Goal: the pressure at which TiTa2NbRu4 (Cmmm) has a lattice parameter c of 4.28 Å, within 0.01 Å. Calculations with PBE in CP2K 2026.2. Settings other than 0, 4, 8 and 16 GPa cannot be run.

The first setting, 0 GPa, gives 4.36 Å. Value too high. Because pressure usually shortens the lattice parameters, the search moves to 8 GPa. Result: 4.31 Å. By a linear estimate the target lies at about 12.8 GPa. Next run at 16 GPa, the nearest setting: 4.27 Å. The target of 4.28 Å is met within tolerance, so the search stops here.